The aim was to find the biaxial strain in the (001) plane that brings the band gap of LaTiNO2 (I2_12_12_1) to 1.32 eV, within a tolerance of 0.01 eV, on the basis of PBEsol calculations carried out in VASP. Runs can be carried out only at 0, +1, +2 and +3 %, with no intermediate settings.

We began at 0 %, which yields 1.28 eV. With the first run placed at one end of the range of settings and its result too low, all remaining candidates lie on a single side. Among them, +2 % comes next, and it gives 1.35 eV. A straight line through the last two runs reaches the target at about +1.1 %. The nearest available setting is +1 %, which gives 1.32 eV. With 1.32 eV at +1 %, the target of 1.32 eV is reached after three runs.